Which of these 12 crystals of space group R-3 reaches a mean nearest-neighbour distance of 2.1933 Å, within 0.0080 Å? We find out by running SevenNet-l3i5 in SevenNet 0.13.0 on one candidate after another. Each candidate's mean atomic mass is known in advance, and the table lists it.

```
candidate  mean atomic mass (u)
KBrF6                        29
AgBiO3                       73
NaBrF6                       27
CsBrF6                       41
Nd2AlGaO6                    48
LuInO3                       68
RbBrF6                       35
Ca2ScRuO6                    32
KNbO3                        36
Ba2LaRuO6                    61
CrSnF6                       36
Ba2TaBiO6                    76
```

Among crystals of space group R-3, a higher mean atomic mass mostly goes with a larger mean nearest-neighbour distance, according to earlier results. That helps us pick the next candidate.

Our first calculation, for Nd2AlGaO6, gives 2.0172 Å. Below the target, so we choose Ba2TaBiO6, whose mean atomic mass of 76 u is higher, and obtain 2.1973 Å. This is the crystal we were looking for, found after two runs.